This search looks for the pressure at which the volume per atom of TaP (NiAs type) comes to 14.95 Å³, within 0.03 Å³. Each run uses PBEsol in GPAW. Only the values 0, 2.5, 5 and 7.5 GPa can be sampled in the calculations.

We start at 0 GPa. The result is 15.44 Å³. The value is too high at this point. We moved to 2.5 GPa, since pressure lowers the volume per atom. The new value is 15.26 Å³. A linear estimate from the last two runs puts the target near 6.8 GPa. The closest setting is 7.5 GPa. It gives 14.93 Å³. This is within the tolerance of the target. The search ends here.